Finding one of the films with (110) faces with the wanted electron affinity

The question for this part of the work was which of 13 films with (110) faces reaches an electron affinity of 3.581 eV, within 0.100 eV. We answered it with PBEsol calculations in VASP, one candidate after another. Previous calculations provide the band gap for all candidates, which are summarised in the table that follows.

| candidate | crystal structure | film | band gap (eV) |
|---|---|---|---|
| Pb2TeSe(110) | P4mm | 9.5 Å | 0.45 |
| ZrO2(110) | I4_1/amd | 7.1 Å | 3.25 |
| ZnO(110) | zinc blende | 8.0 Å | 1.21 |
| RbKIBr(110) | P4/mmm | 6.9 Å | 4.13 |
| LuAuSn(110) | half-Heusler | 4.6 Å | 0.24 |
| Pb4TeSe2S(110) | P4mm | 12.3 Å | 0.71 |
| BP(110) | zinc blende | 8.0 Å | 0.45 |
| HgS(110) | zinc blende | 8.4 Å | 0.71 |
| MgS(110) | rock salt | 20.1 Å | 1.76 |
| KNaSe(110) | half-Heusler | 7.7 Å | 1.77 |
| CaGeN2(110) | I-42d | 7.7 Å | 2.00 |
| Mg2ZnCdO4(110) | P4mm | 8.8 Å | 1.23 |
| TiSnS4(110) | Imma | 10.0 Å | 0.84 |

Within films with (110) faces, earlier results show the band gap and the electron affinity moving in opposite directions for the most part, with a larger band gap mostly meaning a smaller electron affinity, and this informed the order of the search.

We began with HgS(110) and obtained an electron affinity of 4.829 eV. The result was too high. We therefore chose a candidate with a larger band gap, CaGeN2(110) with 2.00 eV, and obtained 2.585 eV. From a linear estimate based on the last two results we expected the target near a band gap of 1.43 eV, so we took Mg2ZnCdO4(110), the closest remaining candidate at 1.23 eV, and obtained 3.621 eV. This is the crystal that was sought, so the search ended here after three runs.